## Setting the minimum direct gap of MgSe (rock salt) by variation of biaxial strain in the (111) plane

Calculations with PBE, performed in FLEUR MaX-R8.1, were used to establish at which biaxial strain in the (111) plane the minimum direct gap of MgSe (rock salt) came to 2.14 eV within a tolerance of 0.03 eV. Before these calculations, the structures were relaxed with PBEsol. No settings other than -1.2, 0, +1.2 and +2.4 % could be used for the runs.

The initial setting was -1.2 %, for which 2.66 eV was obtained. Because the opening run sat at an extreme of the range and its result exceeded the target, the search continued from the one side left open. Setting 0 % was tried next and yielded 2.62 eV. The change was in the right direction but insufficient, so the setting was moved on to +1.2 %, which gave 2.38 eV. A straight line through the last two results reached the target at about +2.4 %. The nearest available setting was +2.4 %, which gave 2.15 eV. The value was within the tolerance, so the search concluded after four runs.